The task is to find the biaxial strain in the (001) plane that brings the minimum direct gap of LiHO (P4/nmm) to 4.329 eV, within 0.006 eV, using PBE+D3(BJ) in VASP. Here the choice is fixed in advance: a run is possible at -1, 0, +1 and +2 % and at no other setting.

Our first run is at 0 %, and it returns 4.372 eV. Too high, then. With a single point there's no telling which direction helps, so we try -1 % and get 4.419 eV. A linear estimate from the last two runs points to about +0.9 %. Taking the nearest available setting, +1 %, we get 4.329 eV. Close enough to 4.329 eV, and the search ends after three runs.